The task is to find the biaxial strain in the (001) plane at which the Fermi velocity of Rh (fcc) reaches 5.95 ×10⁵ m/s, within 0.01 ×10⁵ m/s. We answer this with PBE calculations in VASP 6.6.1. The workflow can run calculations only at -1.5, -0.75, 0, +0.75 and +1.5 %.

The search begins with a run at 0 %, which gives 5.89 ×10⁵ m/s.

The result lies below the target. A second run at -1.5 % is needed to find the direction, and it gives 5.99 ×10⁵ m/s.

The linear estimate from the last two runs is about -0.90 %, so the next run is at -0.75 %, the nearest available setting. It gives 5.95 ×10⁵ m/s.

That is close enough to 5.95 ×10⁵ m/s to fall within the tolerance, and the search stops after three runs.